Aim: find the biaxial strain in the (0001) plane at which V2Te3 (R-3) has an in-plane stress of -1.3 GPa, within 0.1 GPa. Calculations with PET-OMat-S in UPET 0.3.1. The calculations can be done at -2, -1, +1 and +2 % and at no other settings.

Initial setting +2 %. Result: 1.4 GPa.
So far the value is too high. The next run uses +1 %, chosen because more stretching needs more tensile stress. It gives 0.7 GPa.
Straight-line estimate: -1.9 %. Next run at the nearest available setting, -2 %. Result -1.3 GPa.
That meets the target -1.3 GPa within tolerance. Search stopped after three runs.